You wanted to know at which biaxial strain in the (0001) plane Ga2O3 (R-3c) has a band gap of 3.058 eV, to within 0.040 eV. I ran r2SCAN in the unnamed plane-wave code at several settings to find out. Only -2.4, -1.2, 0, +1.2 and +2.4 % are available as settings for these runs.

Starting at 0 %, the calculation gave 3.551 eV. Too high, but with only one run I couldn't tell which way to move. A second run at +2.4 % gave 3.078 eV. Since that falls inside the tolerance, no further runs were needed. In total it took two runs.